At which strain along [100] under uniaxial stress does WAs2 (C2/m) reach a mean nearest-neighbour distance of 2.553 Å, within 0.002 Å? Runs with PBE in VASP answer this. Runs are possible only at -1.5, 0, +1.5 and +3 %.

The first calculation, at 0 %, returns 2.569 Å.
As stretching a crystal usually moves its atoms apart, a value that is too high calls for a step toward −1.5 %. That run gives 2.553 Å.
Close enough to the target of 2.553 Å. Search finished.